We look for the strain along [111] under uniaxial stress that gives Mo3Sb7 (Im-3m) a volume per atom of 21.500 Å³, within 0.010 Å³, using PET-OMAD-S calculations in UPET 0.3.1. Keep in mind that calculations are possible at 0, +0.5, +1 and +1.5 % only.

The first run, at 0 %, gives 21.476 Å³. So far the result is too low, and it is known that stretching a crystal usually gives it more volume. The search therefore continues with +0.5 % and obtains 21.529 Å³. Between the neighbouring settings 0 % and +0.5 %, the results bracket 21.500 Å³, yet both miss the tolerance. Of the two, 0 % comes closest with 21.476 Å³. Interpolating linearly, the target would be reached near +0.23 %.